This section searches 10 crystals of space group Pmmm that contain palladium for one with a minimum optical phonon frequency of 119.55 cm⁻¹, within 1.00 cm⁻¹, calculating one candidate at a time with PET-OMat-S in UPET 0.3.1. The table below lists the mean nearest-neighbour distance of each candidate, taken from earlier calculations.

| candidate | mean nearest-neighbour distance (Å) |
|---|---|
| InAu2Pd | 2.918 |
| Fe2Ni4PdIr | 2.518 |
| Fe2PdRu | 2.559 |
| FeCoPdRh | 2.639 |
| Mn2FeNi12Pd | 2.494 |
| Co3Pd | 2.449 |
| MnCoPdPt | 2.685 |
| Mn2Ni5Pd | 2.523 |
| Fe2CoNi4Pd | 2.502 |
| NiPdPtRu | 2.696 |

Since earlier results for crystals of space group Pmmm that contain palladium show a lower minimum optical phonon frequency mostly where the mean nearest-neighbour distance is larger, the candidates are chosen with this in mind.

Starting with Mn2FeNi12Pd, the calculation gives 133.06 cm⁻¹.

With the value above the target, Fe2PdRu is tried next for its larger mean nearest-neighbour distance of 2.559 Å. The result is 104.49 cm⁻¹.

Linear estimate from the last two results: a mean nearest-neighbour distance of about 2.525 Å. Nearest among those left is Mn2Ni5Pd with 2.523 Å. Its result is 130.48 cm⁻¹.

No untried candidate has a mean nearest-neighbour distance between 2.523 Å and 2.559 Å, which is where the results and the search rule place the wanted crystal. The search therefore stops here. Of the crystals computed, Mn2Ni5Pd came closest, with 130.48 cm⁻¹.